Searching crystals that contain iodine for a given volume per atom

In this exercise I search 8 crystals that contain iodine for a volume per atom of 51.6 Å³, within 1.0 Å³, calculating one candidate at a time with PBE in CP2K. The mean atomic mass of each candidate is already known and listed below.

| candidate | mean atomic mass (u) |
|---|---|
| Sr2I2O (Cmmm) | 89 |
| Cs4SnPb3I12 (I4/m) | 140 |
| CsI (CsCl type) | 130 |
| Cs2TlPb3I9 (P-3m1) | 149 |
| Ti2InS4I (P4/mmm) | 58 |
| LaTi2S4I (P4/mmm) | 61 |
| Cs2GaTlI3F3 (R3m) | 98 |
| SrBIF4 (F-43m) | 43 |

For crystals that contain iodine, a higher mean atomic mass has mostly gone with a larger volume per atom in earlier results, and this guides my choice. I start with Sr2I2O. The calculation gives 31.9 Å³. This is too low, so I take a crystal with a higher mean atomic mass next: Cs2TlPb3I9, whose mean atomic mass is 149 u. It gives 52.7 Å³. From a linear estimate through the last two results, I expect the target near a mean atomic mass of 146 u. The closest remaining candidate is Cs4SnPb3I12, at 140 u. It yields 50.6 Å³. So this crystal is the one I wanted, and I stop here.